Selecting from films that contain lithium by electron affinity

Using PBE in GPAW, the electron affinity is calculated for candidates from 12 films that contain lithium in turn until one lies within 0.10 eV of 2.71 eV. For each candidate, the band gap from earlier calculations is given below.

\begin{tabular}{lrrr}
\hline
candidate & crystal structure & film & band gap (eV) \\
\hline
Li3PSe2S2(110) & Fmm2 & 8.7 Å & 2.30 \\
Li2S(111) & antifluorite & 16.5 Å & 3.58 \\
LiMgP(10-10) & P-62m & 5.7 Å & 0.40 \\
LiP5(100) & Pna2\_1 & 5.3 Å & 0.66 \\
LiSbSe2(010) & Cm & 11.4 Å & 0.65 \\
Li3PSe4(100) & I-42m & 14.9 Å & 1.34 \\
NaLiSiH6(110) & F-43m & 10.0 Å & 1.76 \\
Na2Li4Te3(111) & – & 11 Å, Na at the surface & 1.65 \\
Li2ScBiS4(010) & C2/m & 3.8 Å & 2.86 \\
LiBeAs(100) & P4/nmm & 5.6 Å & 0.49 \\
Li3P(11-20) & P6\_3/mmc & 4.2 Å & 0.82 \\
LiAg3Br4(010) & C2/m & 10.2 Å & 1.31 \\
\hline
\end{tabular}

The candidates are films that contain lithium. For such films that contain lithium, earlier results link a larger band gap with a smaller electron affinity in most cases. The choice relies on this link. The first calculation, for Li3PSe2S2(110), yields an electron affinity of 3.61 eV. Above target. Next is Li2ScBiS4(010), chosen for its larger band gap (2.86 eV), with the result 2.95 eV. The value exceeds the target, so the search moves to a larger band gap. Li2S(111), at 3.58 eV, gives 1.05 eV. No remaining candidate has a band gap between 2.86 eV and 3.58 eV, which is where the results and the search rule place the wanted crystal. The search therefore ends without a match after three runs. Of the crystals computed, Li2ScBiS4(010) came closest, with 2.95 eV.